Share of Si replaced by Ge needed for a given formation energy in PtSi (Pnma)

Which share of Si replaced by Ge gives PtSi (Pnma) a formation energy of -0.51 eV/atom, to within 0.01 eV/atom? PBEsol runs in VASP settle this. The accessible settings are limited to 0, 25, 50, 75 and 100 %.

The search starts at 50 %, which gives -0.61 eV/atom.
Since the value is too low and the direction is not yet known, the next run is at 25 %. It gives -0.68 eV/atom.
The last two runs give a linear estimate of about 86 %. At 75 %, the nearest available setting, the result is -0.56 eV/atom.
By a straight line through the last two points, the target lies at about 96 %. 100 % is nearest and gives -0.51 eV/atom.
The target -0.51 eV/atom is met within the tolerance, and the search ends.